To determine the pressure at which ScInN2 (R-3m) attains a density of 6.75 g/cm³, within 0.01 g/cm³, a series of PET-MAD-S 1.6+D3(BJ) calculations was carried out in UPET 0.3.1. Calculations are available only at 0, 2, 4 and 6 GPa, so the search is confined to these settings.

At 2 GPa, the initial run yields 6.69 g/cm³.
Because pressure raises the density, a result that is too low points to the side of the range where 4 GPa lies, and the run at that setting gave 6.75 g/cm³.
This lies within the tolerance, and the search ended there.